Calculations with MACE-MPA-0 in MACE were run on 11 crystals of space group P3m1 that contain nitrogen, one at a time, to find one whose elastic constant C12 reached 34 GPa within 6 GPa. The formation energy of each candidate was already known from earlier calculations:

<table>
<tr><th>candidate</th><th>formation energy (eV/atom)</th></tr>
<tr><td>GaBSbN</td><td>0.06</td></tr>
<tr><td>Zr2Hf2CN3</td><td>-1.51</td></tr>
<tr><td>AlIn3As3N</td><td>-0.11</td></tr>
<tr><td>Hf3Al2MoN2</td><td>-0.86</td></tr>
<tr><td>AlGaPN</td><td>-0.50</td></tr>
<tr><td>NbVCN</td><td>-0.53</td></tr>
<tr><td>AlGaInN3</td><td>-0.56</td></tr>
<tr><td>TiTa2NbN4</td><td>-1.27</td></tr>
<tr><td>Ti4WMo3C4N4</td><td>-0.62</td></tr>
<tr><td>HfTiCrN3</td><td>-1.34</td></tr>
<tr><td>B2PN</td><td>-0.29</td></tr>
</table>

The next candidate was chosen using earlier results for crystals of space group P3m1 that contain nitrogen, in which a higher formation energy mostly came with a lower elastic constant C12.

1. Started with HfTiCrN3, which gave 168 GPa.
2. Too high, so a crystal with a higher formation energy was taken next: B2PN (formation energy -0.29 eV/atom). It gave 109 GPa.
3. The last result was above the target. Next was GaBSbN, chosen for its higher formation energy of 0.06 eV/atom, and it gave 33 GPa.

Its result lay within the tolerance, so this was the crystal looked for. The search ended after three runs.